### Finding the pressure that gives Si2GeO6 (C222) the wanted band gap

Using PBEsol in VASP, I search for the pressure at which the band gap of Si2GeO6 (C222) equals 4.83 eV, within 0.01 eV. For this question, I am limited to 0, 3, 6 and 9 GPa.

At 3 GPa the calculation gives 4.72 eV.

The value so far is too low, but I do not yet know which way to go. A second run at 9 GPa gives 4.83 eV. This is within the tolerance, so the search ends here.